We want to find the biaxial strain in the (001) plane at which the volume per atom of CsAgO (I4/mmm) reaches 26.90 Å³, within 0.07 Å³. To answer this, we run PET-MAD-S 1.6 calculations in UPET. We are restricted here to a fixed set of settings, namely -2, -1, 0, +1 and +2 %.

At 0 %, the first calculation yields 27.13 Å³.

The result is too high. Physics helps with the next choice here: stretching a crystal usually gives it more volume. Following this, we move to −2 %, which gives 26.37 Å³.

By a linear estimate through the last two runs, the target lies near −0.6 %. The run at −1 %, the nearest available setting, gives 26.76 Å³.

At this point the search stops. The results for −1 % and 0 %, two adjacent settings, enclose the target of 26.90 Å³, but neither is within the tolerance, and no setting lies between them. Of the two, −1 % comes closest with 26.76 Å³. Interpolating linearly, one would expect the target near −0.6 %.